## Tuning the density of HfW3C2 (P6_3/mmc) by biaxial strain in the (0001) plane

Target: a density of 15.702 g/cm³ ± 0.030 g/cm³ for HfW3C2 (P6_3/mmc). Parameter varied: biaxial strain in the (0001) plane. Method: PET-OMAD-S, UPET. The available settings are limited to -2, -1, 0, +1 and +2 %, and each run uses one of these.

First setting: −2 %. Result: 16.145 g/cm³. The current result is too high. It is known that stretching a crystal usually lowers its density, so the search moves to −1 %, where the value is 15.992 g/cm³. The last two runs, joined by a straight line, place the target at about +0.9 %. At +1 %, the nearest setting available, the result is 15.686 g/cm³. The value is within the tolerance, which ends the search after three runs.

All calculations performed are summarised in the following table, in chronological order.

\begin{tabular}{lr}
\hline
strain (\%) & density (g/cm³) \\
\hline
-2 & 16.145 \\
-1 & 15.992 \\
1 & 15.686 \\
\hline
\end{tabular}